The question here is which biaxial strain in the (001) plane sets the mean nearest-neighbour distance of Ru3WO8 (Pmmm) to 1.9401 Å, within 0.0007 Å, and we answer it with LDA calculations in SIESTA. Calculations are possible at -0.5, 0, +0.5 and +1 % and at no intermediate or further settings.

At 0 %, the first run yields 1.9357 Å.

The current result is too low. It is known that stretching a crystal usually moves its atoms apart. The search accordingly steps to +0.5 %, where the value becomes 1.9402 Å.

With this value inside the tolerance, no further run is needed.